### The lattice parameter a of CaGeH2O4 (I-42d) as a function of pressure, with a search for a target value

At which pressure does the lattice parameter a of CaGeH2O4 (I-42d) reach 6.920 Å, within 0.007 Å? I answer this with LDA calculations in VASP 6.6.1. I can give results for 0, 3, 6 and 9 GPa only, since these are the settings at which runs are possible.

I start at 9 GPa, which gives 6.875 Å.

So far the result is too low, and pressure usually shortens the lattice parameters. I therefore tried 6 GPa next and got 6.916 Å. This falls within the tolerance, so I ended the search.